Target: band gap of InS (single layer) equal to 2.11 eV, within 0.05 eV. The share of S replaced by Te needed is found from HSE06@PBE calculations in GPAW 26.7.0. The calculations used structures previously relaxed with PBEsol. Calculations can be carried out at 0, 25, 50, 75 and 100 % and at no other settings.

Run 1, at 100 %: 1.88 eV. Since the first run, at the outermost setting, came out too low, the search is confined to the settings on one side of it. The next run, at 50 %, gave 2.29 eV.

By a straight line through the two latest results, the target lies at about 72 %. The run at 75 %, nearest to it, gives 2.08 eV. The value is within the tolerance, and the search was stopped here, after three runs.